For AlN (wurtzite), the biaxial strain in the (0001) plane is varied until the maximum zone-centre phonon frequency without LO shift is 706.1 cm⁻¹ within 1.0 cm⁻¹. All runs use PBE in Quantum ESPRESSO. The settings open to calculation are -1.5, -0.75, 0, +0.75 and +1.5 %, and no others.

The first run, at -0.75 %, gives 712.2 cm⁻¹. The result lies above the target, and a single run gives no direction. The run at 0 % gives 706.1 cm⁻¹. This meets the target within the tolerance. The search ends after two runs.